# HfTi2TaSi8 (Pm): finding the pressure that gives a target mean nearest-neighbour distance

The aim is to find the pressure at which the mean nearest-neighbour distance of HfTi2TaSi8 (Pm) reaches 2.465 Å, within 0.002 Å. Calculations with PET-MAD-S 1.6 in UPET 0.3.1 are used to answer this. Runs can be performed at 0, 2, 4, 6 and 8 GPa, and at no settings in between.

Starting from 2 GPa, the first result is 2.492 Å.

At this point the result is too high. It is known that pressure usually brings the atoms closer together. This points the search toward 6 GPa, where the value is 2.474 Å.

A straight line through the last two runs reaches the target at about 8.0 GPa. The nearest available setting is 8 GPa, which gives 2.466 Å.

Since this falls within the tolerance, the search is finished.

For reference, the runs described so far are listed below in the order of calculation.

```
pressure (GPa)  mean nearest-neighbour distance (Å)
2                                             2.492
6                                             2.474
8                                             2.466
```